This study searches 9 gadolinium-doped crystals for a change in volume per atom of 2.9 % within 0.1 %. Each candidate is evaluated in turn with PET-OMat-S as implemented in UPET. For each candidate, the distance to the site's neighbours is already available from earlier calculations and is reported below.

```
candidate  crystal structure                      defect  mean distance to neighbours (Å)
MoN                 P6_3/mmc  Gd-doped, cell of 32 atoms                             2.33
CeO2                fluorite  Gd-doped, cell of 24 atoms                             2.40
CdS              zinc blende  Gd-doped, cell of 32 atoms                             2.66
LiNbO3                   R3c  Gd-doped, cell of 40 atoms                             2.23
SrTiO3      cubic perovskite  Gd-doped, cell of 40 atoms                             2.15
HfN                rock salt  Gd-doped, cell of 32 atoms                             2.36
Ce2YO3                 P-3m1  Gd-doped, cell of 24 atoms                             2.41
PbSe               rock salt  Gd-doped, cell of 32 atoms                             2.97
Rh                       fcc  Gd-doped, cell of 27 atoms                             2.77
```

In the case of gadolinium-doped crystals, earlier work shows that a larger distance to the site's neighbours is largely associated with a smaller change in volume per atom, and the search is steered accordingly.

1. The first candidate, Gd-doped CeO2, gives a change in volume per atom of 0.3 %.
2. As this falls short of the target, a crystal with a smaller distance to the site's neighbours is chosen next: Gd-doped SrTiO3, with 2.15 Å, which gives 4.9 %.
3. Joining the two most recent results with a straight line indicates a distance to the site's neighbours of roughly 2.26 Å. Gd-doped LiNbO3, at 2.23 Å, is the closest remaining choice and returns 2.8 %.

Agreement with 2.9 % is achieved within the tolerance, identifying this crystal as the one sought.